# Candidates from crystals that contain aluminium with a required minimum direct gap

This search goes through 14 crystals that contain aluminium to find one with a minimum direct gap of 0.49 eV within 0.10 eV. The calculations use revPBE in Elk, one crystal at a time. Structural relaxation had been done separately, with PBEsol, prior to the calculations reported here. For all candidates, the mean atomic mass is known in advance. The values are as follows.

| candidate | structure | mean atomic mass (u) |
|---|---|---|
| AlN | wurtzite | 20.49 |
| GaAlP2 | P-4m2 | 39.66 |
| AlSb | wurtzite | 74.37 |
| ScAlN2 | P4/mmm | 24.99 |
| AlGa3Sb2As2 | P-4m2 | 78.69 |
| AlGa2InP4 | P-4m2 | 50.64 |
| YScAlN3 | P3m1 | 33.81 |
| LiAlS2 | Pmmm | 24.51 |
| AlCuO2 | R-3m | 30.63 |
| GaAlN2 | P-4m2 | 31.18 |
| Al4SbAs3 | Amm2 | 56.81 |
| AlGa3As2P2 | P-4m2 | 55.99 |
| AlGa2InAs4 | P-4m2 | 72.62 |
| AlF3 | ReO3 type | 20.99 |

Earlier results for crystals that contain aluminium show that those with a higher mean atomic mass mostly have a smaller minimum direct gap. This guides the choice of the next candidate.

Starting with AlF3, we obtain a minimum direct gap of 8.59 eV. This is too high, so a crystal with a higher mean atomic mass is next: AlGa3Sb2As2, whose mean atomic mass is 78.69 u. It gives 0.44 eV. This crystal is the one sought, and the search ends with two runs in total.